Finding the strain along [010] under uniaxial stress at which ZrTi2N3 (Immm) reaches a set volume per atom

Sought is the strain along [010] under uniaxial stress that brings the volume per atom of ZrTi2N3 (Immm) to 10.35 Å³, to within 0.01 Å³, as calculated with PBE in VASP 6.6.1. Only the following settings are available: -3, -2, -1 and 0 %.

At -2 %, the first run gives 10.41 Å³.

Here the value is too high. It is known that stretching a crystal usually gives it more volume, so -3 % is chosen next. The run gives 10.36 Å³.

This is within the tolerance, so the search ends here.